Runs with SevenNet-l3i5 in SevenNet were used to locate the share of S replaced by Se at which the lattice parameter a of PtS (rock salt) equals 5.1059 Å to within 0.0100 Å. The set of possible settings is fixed: 0, 25, 50, 75 and 100 %.

At 50 %, the first calculation gives 5.2035 Å.

The value is above the target. With a single point the direction is unknown, so I tried 0 % next, which gives 5.0990 Å.

This is close enough to 5.1059 Å, and the search ends after two runs.

An interpolation between the runs puts the exact value of 5.1059 Å at roughly 3.3 %.